Exercise: at which biaxial strain in the (001) plane does the in-plane stress of K2SiPbTe4 (C2/m) reach −0.7 GPa, within 0.1 GPa? We answer this with calculations using PBE in the unnamed plane-wave code. The runs can be done at -1.5, -0.75, +0.75 and +1.5 %. No other settings are possible.

The first setting is +1.5 %. The value there is 0.6 GPa. We have a value that is too high. It is known that more stretching needs more tensile stress. This points to −0.75 % as the next setting. That run gives −0.3 GPa. The last two runs define a straight line. On it, the target lies at roughly −1.75 %. The closest setting we can use is −1.5 %, which gives −0.7 GPa. The target of −0.7 GPa is reached within the tolerance. The search ends after three runs.